### Finding the biaxial strain in the (0001) plane that gives GaBN2 (P3m1) a target minimum direct gap

We look for the biaxial strain in the (0001) plane at which GaBN2 (P3m1) has a minimum direct gap of 3.16 eV, within 0.01 eV, and run LDA calculations in FLEUR to find it. Before these calculations, we relax all crystal structures with PBEsol. A run is possible at -2, -1, 0, +1 and +2 %, and at no setting in between or beyond.

The search begins at 0 %, which gives 3.39 eV. That is too high, and one run does not show which way to go, so a second run follows at +2 %. It gives 3.45 eV. Since the result moves away from the target, the next run goes to -1 %, on the other side. It gives 3.30 eV. We keep the direction and extend the step to -2 %, which returns 3.16 eV. That matches the target of 3.16 eV within the tolerance, and the search ends after four runs.

The following table records all runs from this section in the order they ran.

```
strain (%)  minimum direct gap (eV)
0                              3.39
2                              3.45
-1                             3.30
-2                             3.16
```